I want to find which of 15 crystals of space group Cm has a transverse speed of sound of 1.551 km/s, within 0.090 km/s. I calculate the transverse speed of sound one candidate at a time with PBEsol in the unnamed code.

The mean nearest-neighbour distance of each candidate is known from earlier calculations:

```
candidate      mean nearest-neighbour distance (Å)
Ga3InP4                                     2.3761
InCdAgSe3                                   2.5889
ZnCd3HgTe5                                  2.7383
HgCdTe2                                     2.8118
GaCd2AgSeS3                                 2.3891
CdAg2PbTeS3                                 2.5339
ZnAlCuSe3                                   2.3856
Al5GaAs3P3                                  2.3900
Si9GeSn2                                    2.3924
ZnAg2SnSe3S                                 2.4341
AlIn5As2P4                                  2.4843
ZnCdTe2                                     2.6729
Ga3InTe2S4                                  2.3699
AlGa5As2P4                                  2.3695
CuAg2SeC3S2N3                               1.5265
```

For crystals of space group Cm, earlier results suggest that the transverse speed of sound is mostly lower when the mean nearest-neighbour distance is larger. I pick the next candidate with this in mind.

The first run, on ZnCdTe2, gives 1.773 km/s.

To bring the value down I go to a larger mean nearest-neighbour distance: ZnCd3HgTe5 at 2.7383 Å gives 1.578 km/s.

So this is the one, found after two runs.